Here is the question. Which of these 17 films that contain sodium has an electron affinity of 1.57 eV, within 0.10 eV? We calculate the electron affinity one candidate at a time, with HSE06@PBE in GPAW 26.7.0. The geometries were fixed in advance. They had been relaxed with PBEsol. Here is the band gap of each candidate. We know these from earlier calculations.

| candidate | crystal structure | film | band gap (eV) |
|---|---|---|---|
| Na3PSeS3(001) | – | 14 Å, Se at the surface | 3.234 |
| NaLiY2Se4(010) | C2/m | 6.1 Å | 2.295 |
| NaBiS2(010) | Fdd2 | 5.8 Å | 1.538 |
| Na2MgCl4(100) | Pbam | 13.7 Å | 5.252 |
| NaSb(001) | P2_1/c | 5.5 Å | 1.690 |
| NaLiS2(010) | C2/m | 4.6 Å | 2.974 |
| Na4H3F(110) | P4/mmm | 11.8 Å | 4.298 |
| Na3PS4(001) | I-43m | 17.3 Å | 3.452 |
| Na2HF(110) | P4/mmm | 9.4 Å | 4.522 |
| NaCl(110) | rock salt | 15.8 Å | 5.686 |
| Na2CdSnTe4(100) | I-42m | 4.1 Å | 2.063 |
| NaClO3(001) | P2_1/m | 12.4 Å | 6.761 |
| KNaCl2(110) | – | 9 Å, Na at the surface | 5.444 |
| Na3LiS4(11-20) | P-6m2 | 8.6 Å | 2.379 |
| NaBr(110) | rock salt | 4.2 Å | 4.999 |
| Rb2Na3I5(110) | – | 11 Å, Rb at the surface | 4.010 |
| Na2Li3F5(001) | – | 10 Å, Na at the surface | 7.509 |

We can lean on earlier results for films that contain sodium. In those, the electron affinity is mostly smaller where the band gap is larger. So we pick candidates with that in mind. First up is KNaCl2(110), which gives 1.92 eV. Above target. We go to NaCl(110), with its larger band gap of 5.686 eV, and get 1.59 eV. That is close enough to the target. This crystal is the one, and it took two runs to find.